The question was at which strain along [001] under uniaxial stress the uniaxial stress of Ga3AsP2 (Imm2) reaches -1.18 GPa, to within 0.20 GPa. I've tried to answer it with r2SCAN calculations in GPAW. The calculations can only be run at -2.4, -1.2, +1.2 and +2.4 %.

At +1.2 %, the starting point, the result was 1.20 GPa. So far the value had come out too high. As more stretching needs more tensile stress, the sensible next step was -2.4 %, and that run gave -2.25 GPa. Fitting a straight line to the last two runs points to about -1.3 %. The run at -1.2 %, as close to that as the settings allow, gave -1.14 GPa. That falls within the tolerance, so no further runs were needed.

All the runs are set out below in chronological order.

<table>
<tr><th>strain (%)</th><th>uniaxial stress (GPa)</th></tr>
<tr><td>1.2</td><td>1.20</td></tr>
<tr><td>-2.4</td><td>-2.25</td></tr>
<tr><td>-1.2</td><td>-1.14</td></tr>
</table>